10 crystals of space group P2/m are candidates. Target density of states near the Fermi level: 0.433 states/eV per atom, within 0.030 states/eV per atom. Each is calculated in turn with PBE in CP2K 2026.2. Geometries come from an earlier relaxation with PBEsol. Known mean atomic mass of the candidates:

| candidate | mean atomic mass (u) |
|---|---|
| Li2NiCuO4 | 25 |
| Ti4Si3Ge | 44 |
| MgNbMo2 | 77 |
| BaCaGa2Bi2 | 122 |
| HfNbMo2 | 116 |
| FeNiP4 | 40 |
| TaNbW2 | 160 |
| LaVMo2 | 95 |
| Fe4Ni5Pt | 71 |
| WMo3N4 | 66 |

For crystals of space group P2/m, earlier results link a higher mean atomic mass mostly to a higher density of states near the Fermi level, which guides the next choice.

FeNiP4 first: 0.173 states/eV per atom. The result is too low, so MgNbMo2 follows, its mean atomic mass higher at 77 u. Result 0.722 states/eV per atom. By a straight line through the last two points, the target lies near 58 u in mean atomic mass. WMo3N4 (66 u) is nearest and gives 0.437 states/eV per atom. This crystal lies within tolerance of the target, and the search is complete.